Adjusting strain along [1-100] under uniaxial stress in TaW2MoS8 (P3m1) until the volume per atom matches the target

I am searching for the strain along [1-100] under uniaxial stress that brings the volume per atom of TaW2MoS8 (P3m1) to 18.28 Å³, within 0.03 Å³. Each run is an r2SCAN+D3(BJ) calculation in GPAW 26.7.0. For this, I am restricted to runs at -1.5, 0, +1.5 and +3 %.

At +3 % the result is 18.60 Å³. So far the result is too high. I know that stretching a crystal usually gives it more volume, so the next setting to try was 0 %. It gave 18.26 Å³. That matches 18.28 Å³ within tolerance. Done.